**Finding the pressure that gives TiH2 (fluorite) a chosen mean nearest-neighbour distance**

The task is to find the pressure at which the mean nearest-neighbour distance of TiH2 (fluorite) reaches 1.875 Å, within 0.001 Å. We answer this with PET-OMAD-S calculations in UPET 0.3.1. In this workflow the setting can take the values 0, 2, 4 and 6 GPa and nothing in between.

The search begins with a run at 0 GPa, which gives 1.894 Å. The current value is too high. Since pressure usually brings the atoms closer together, the next setting has to lie on the side that corrects this, which is 2 GPa. It gives 1.884 Å. From a straight line through the last two points, the target should lie near 3.8 GPa. The nearest setting we can use is 4 GPa, and it gives 1.875 Å. That is close enough: 1.875 Å at 4 GPa. The search is finished after three runs.